A computational search of crystals of three elements for a specified volume per atom

We search 8 crystals of three elements for one with a volume per atom of 19.23 Å³ to within 0.50 Å³, computing each candidate in turn with PBE in VASP. Each candidate's mean atomic mass, known in advance, is given in the table.

| candidate | mean atomic mass (u) |
|---|---|
| Li2SiS3 (P6/mmm) | 23 |
| Cs2RhC (P6/mmm) | 95 |
| GaIn2P3 (P1) | 65 |
| ZrWS4 (P4/mmm) | 67 |
| Be3Te2S (I4/mmm) | 52 |
| BiAsSe (Cm) | 121 |
| AlB2As3 (P3m1) | 46 |
| Sc2HfO3 (P-3m1) | 53 |

For crystals of three elements, a larger volume per atom has mostly been found together with a higher mean atomic mass, and the selection relies on this.

The first candidate is Sc2HfO3, with a volume per atom of 11.41 Å³. The result falls short of the target. We turn to Cs2RhC, whose mean atomic mass is higher at 95 u, and obtain 30.82 Å³. A linear estimate from the last two results places the target near a mean atomic mass of 70 u. The closest remaining candidate, ZrWS4 at 67 u, yields 18.94 Å³. The search concludes with this crystal, which matches the target.